Finding the biaxial strain in the (0001) plane that gives Pt3Se5S (P3m1) a chosen strain normal to the plane

Which biaxial strain in the (0001) plane gives Pt3Se5S (P3m1) a strain normal to the plane of 1.5 %, within 0.3 %? We answer this with PBE+D3(BJ) calculations in GPAW. Here the calculation accepts only a few settings, namely -2, -1, +1 and +2 %.

A first calculation at -2 % gives 3.2 %. The last value is too high, and a crystal that is stretched in a plane usually gets thinner across it. So we step to +1 %, where the calculation returns -1.4 %. A straight line through the last two runs reaches the target at about -0.9 %. The nearest available setting is -1 %, which gives 1.5 %. That value lies close enough to the target, 1.5 %, and we stop after three runs.